Which strain along [0001] under uniaxial stress yields a mean nearest-neighbour distance of 1.889 Å (within 0.002 Å) for SiC (wurtzite)? We answer with MACE-MPA-0 calculations in MACE. Runs are possible at -3, -1.5, 0, +1.5 and +3 %, and at no other setting.

We begin with 0 %. The result is 1.901 Å.

We know that stretching a crystal usually moves its atoms apart. With the current value too high, this points to -1.5 %, which yields 1.890 Å.

With this run the target 1.889 Å is met within the tolerance. The search is complete after two runs.